The aim is to find which of 12 crystals that contain sulfur has a mean nearest-neighbour distance of 2.66 Å, to within 0.03 Å. The mean nearest-neighbour distance is calculated for one candidate at a time with AM05 in VASP 6.6.1. The mean atomic mass of each candidate is already known and is listed below.

```
candidate   structure  mean atomic mass (u)
LiInSeS    I2_12_12_1                    58
ZrS2           Pca2_1                    52
Li6CS           P-6m2                    11
HfGeSO2        P4/mmm                    63
Sn3Te2S        I4/mmm                   107
ZnGa2S4           I-4                    48
CdPb2SeS2        P3m1                   112
Ge3TeSeS         P3m1                    76
Na2Mg2CS         P4mm                    23
WS3         ReO3 type                    70
PbS          wurtzite                   120
NaLiSO           P3m1                    19
```

The choice is guided by earlier results for crystals that contain sulfur: in these, the mean nearest-neighbour distance is mostly larger where the mean atomic mass is higher.

The first calculation, for CdPb2SeS2, gives a mean nearest-neighbour distance of 2.86 Å.

Too high, so Ge3TeSeS is chosen next for its lower mean atomic mass of 76 u. Its result is 2.68 Å.

This is the crystal that matches 2.66 Å, so the search finishes here.